We determine the biaxial strain in the (001) plane at which Ti2NbN3 (I4/mmm) has a density of 6.426 g/cm³. The tolerance is 0.020 g/cm³. Calculations use PBEsol as implemented in Quantum ESPRESSO 7.5. Calculations are available only at -1.2, 0, +1.2 and +2.4 %.

We start at 0 %. This gives 6.554 g/cm³. The result to date is too high. The next step follows from the fact that stretching a crystal usually lowers its density. Setting +2.4 % gives 6.309 g/cm³. We draw a straight line through the last two results. It reaches the target at about +1.3 %. At +1.2 %, the nearest option, we obtain 6.430 g/cm³. This is within the tolerance, so no further run is needed.

The full sequence of runs is summarized below.

| strain (%) | density (g/cm³) |
|---|---|
| 0 | 6.554 |
| 2.4 | 6.309 |
| 1.2 | 6.430 |